## Finding the pressure that gives Si2Ge (Imm2) a chosen lattice parameter b

Runs with LDA in CP2K are used to find the pressure that brings the lattice parameter b of Si2Ge (Imm2) to 11.5174 Å, within 0.0040 Å. The choice is limited to 0, 0.5, 1 and 2 GPa, since runs are possible only there.

The search starts at 0 GPa, which gives 11.5589 Å. 0.5 GPa comes next and gives 11.5376 Å. It was chosen because the value so far is too high and pressure usually shortens the lattice parameters. A linear estimate from the last two runs puts the target near 0.97 GPa. The closest available setting is 1 GPa, which gives 11.5168 Å. This is within the tolerance, so the search ends after three runs.